The question is at which strain along [001] under uniaxial stress the Fermi velocity of GaCo (CsCl type) reaches 2.94 ×10⁵ m/s, within 0.02 ×10⁵ m/s. I answered it with PBEsol calculations in VASP 6.6.1. Runs are limited to 0, +1.2, +2.4 and +3.6 %, and no other settings are available.

At 0 %, the first calculation comes out at 2.66 ×10⁵ m/s. That first value was too low, and because it came from the setting at the edge of the range, there's just one direction left to try. +1.2 % came next and gave 2.73 ×10⁵ m/s.

Right direction, not enough distance. Going further to +2.4 % gives 2.93 ×10⁵ m/s. This one is inside the tolerance, which ends the search.